Among 8 crystals of two elements, the search is for a crystal with a band gap of 2.59 eV, within 0.10 eV, and the candidates are taken one by one and calculated with HSE06+D4 using the unnamed plane-wave code. The crystal structures used in these calculations had previously been relaxed with PBEsol.

The search can draw on the mean atomic mass, known for every candidate and set out in the table below.

```
candidate  structure  mean atomic mass (u)
SiC              R3m                 20.05
In2S           Pn-3m                 87.23
Cu2S           Pn-3m                 53.05
SiO2        P4_12_12                 20.03
Si3N4           P31c                 20.04
Li2S           Pn-3m                 15.31
ZnS              R3m                 48.72
Ag2S           Pn-3m                 82.60
```

Previous results for crystals of two elements suggest an opposing trend: where the mean atomic mass is higher, the band gap is mostly smaller, and the search draws on this.

The search begins with ZnS, whose band gap comes out as 3.50 eV.

The result lies above the target, so the next candidate should have a higher mean atomic mass. This is Cu2S, whose mean atomic mass is 53.05 u, and it yields 2.57 eV.

This is accordingly the crystal that the search set out to find.